# Which shear strain between [0001] and [1-100] gives Mg3ZnSe4 (R-3m) the wanted band gap?

The aim is a band gap of 1.85 eV for Mg3ZnSe4 (R-3m), within 0.02 eV, by changing the shear strain between [0001] and [1-100]. Each setting was calculated with mBJ, using VASP 6.6.1. The structures were not relaxed with the same method. That step had been done with PBEsol beforehand. Since the calculations can only be done at 0, +2.25, +4.5 and +6.75 %, the question really comes down to which of these settings gets closest.

A first run at +6.75 % gives 1.80 eV. Starting at an extreme setting has a useful consequence here: the value was too low, so every remaining candidate lies on the same side. The next run used +4.5 % and returned 1.88 eV. No setting hits the target. The results for +4.5 % and +6.75 %, which are neighbours in the range, bracket 1.85 eV, but neither is within the tolerance. The closer of the two is +4.5 %, at 1.88 eV. A straight line between them reaches 1.85 eV at about +5.3 %.